The strain along [110] under uniaxial stress at which AlRu (CsCl type) reaches a target product of resistivity and mean free path

This section looks at the product of resistivity and mean free path of AlRu (CsCl type). We look for the strain along [110] under uniaxial stress where it equals 5.525 ×10⁻¹⁶ Ω m², within 0.005 ×10⁻¹⁶ Ω m². All runs use r2SCAN in the unnamed plane-wave code. Only the following settings are possible for the runs: -1.6, -0.8, 0, +0.8 and +1.6 %.

At 0 %, the first run gives 5.566 ×10⁻¹⁶ Ω m². The value is too high. With only one run, we do not know which direction helps. We try -1.6 % next and get 5.516 ×10⁻¹⁶ Ω m². One of the runs at -1.6 % and 0 % is too high and one is too low. So we choose -0.8 %, between them. The result is 5.528 ×10⁻¹⁶ Ω m². This result is within the tolerance. The search took three runs in total. If we interpolate between the runs, the value would be exactly 5.525 ×10⁻¹⁶ Ω m² at about -1.000 %.